### Finding the share of Se replaced by As at which Cu2Se (Cmcm) reaches a given density of states near the Fermi level

At which share of Se replaced by As does the density of states near the Fermi level of Cu2Se (Cmcm) reach 0.127 states/eV per atom, within 0.006 states/eV per atom? Calculations with PBE in SIESTA answer this. Relaxation of the structures was done earlier with r2SCAN. The possible settings are 0, 6.25, 12.5 and 25 %, and no others.

Starting at 25 %, we obtain 0.182 states/eV per atom. With the first run at an extreme setting and its value too high, the search can only continue to one side. 6.25 % gives 0.092 states/eV per atom. From a straight line through the last two runs, the estimate is 13.5 %. The run at 12.5 %, nearest to it, gives 0.127 states/eV per atom. That matches 0.127 states/eV per atom within tolerance, so the search stops here, after three runs.